Selecting from films with (11-20) faces by surface energy

The task is to find, among 12 films with (11-20) faces, a crystal with a surface energy of 2.5 J/m², within 0.1 J/m². Each candidate is calculated in turn with PBE in Quantum ESPRESSO. Earlier work has given us the mean nearest-neighbour distance for all candidates, shown in the following table.

```
candidate        crystal structure    film  mean nearest-neighbour distance (Å)
In2Bi(11-20)              P6_3/mmc  11.0 Å                               3.2447
GaCuS2(11-20)                 P3m1   5.7 Å                               2.2482
Zn3Se2S(11-20)                P3m1   6.0 Å                               2.3671
HfMoN2(11-20)                P-6m2   8.9 Å                               2.1231
ZnHgSe2(11-20)                P3m1   6.3 Å                               2.4889
VB2(11-20)                  P6/mmm   4.5 Å                               1.8982
AlGaSbAs(11-20)               P3m1  10.6 Å                               2.5377
CuPt(11-20)                   R-3m   6.8 Å                               2.5942
WN2(11-20)                P6_3/mmc   8.8 Å                               1.5953
LuSi2(11-20)                P6/mmm   4.1 Å                               2.6202
CaCuP(11-20)              P6_3/mmc   4.0 Å                               2.4273
Cs2O(11-20)                   R-3m  10.7 Å                               2.6999
```

In earlier results for films with (11-20) faces, mean nearest-neighbour distance and surface energy mostly move in opposite directions: a larger mean nearest-neighbour distance tends to mean a lower surface energy. The search begins with LuSi2(11-20), which gives 0.9 J/m². The value falls short, so we look for a smaller mean nearest-neighbour distance. HfMoN2(11-20) has 2.1231 Å and gives 2.0 J/m². Drawing a straight line through the two latest results suggests a mean nearest-neighbour distance of about 1.8971 Å. The closest remaining candidate is VB2(11-20) (1.8982 Å), which gives 3.3 J/m². This search ends without a hit. The guiding rule, together with the three runs made, suggests a mean nearest-neighbour distance somewhere from 1.8982 Å to 2.1231 Å, yet every candidate left to try sits outside that range. The nearest value came from HfMoN2(11-20), at 2.0 J/m².